# Finding the pressure at which GaInSb2 (R3m) reaches a set mean nearest-neighbour distance

Sought is the pressure that brings the mean nearest-neighbour distance of GaInSb2 (R3m) to 2.636 Å, to within 0.003 Å, as calculated with PET-OMAD-S+D3(BJ) in UPET. Runs can be done only at 0, 1, 2 and 4 GPa.

Run one is made at 0 GPa and gives 2.662 Å. Here the value is too high. It is known that pressure usually brings the atoms closer together, so 1 GPa is chosen next. The run gives 2.645 Å. Further in the same direction, at 4 GPa, the result is 2.602 Å. Next comes 2 GPa, the available setting nearest to 1.6 GPa, where a straight line through the last two runs reaches the target. It gives 2.630 Å. Between the neighbouring settings 1 GPa and 2 GPa the result passes the target of 2.636 Å, yet both miss the tolerance. So the search ends without a match. 2 GPa comes closest with 2.630 Å, and a straight line between the two points gives about 1.6 GPa for the target.

The table below collects every run from the steps above, in the order they were carried out.

```
pressure (GPa)  mean nearest-neighbour distance (Å)
0                                             2.662
1                                             2.645
4                                             2.602
2                                             2.630
```